To find the pressure at which Ga2SbAs (P-4m2) attains a mean nearest-neighbour distance of 2.7164 Å, within 0.0020 Å, we performed a series of PBE calculations with VASP. Since runs are possible only at 0, 1, 2 and 3 GPa, the answer is restricted to these values.

An initial calculation at 0 GPa yields 2.7393 Å.

It is known that pressure usually brings the atoms closer together. As the current result was too high, this pointed to 2 GPa as the next setting, and the run there gave 2.7154 Å.

This value lies within the tolerance, so the search was complete after two runs.

If one interpolates between the runs, the target of exactly 2.7164 Å is reached near 1.92 GPa.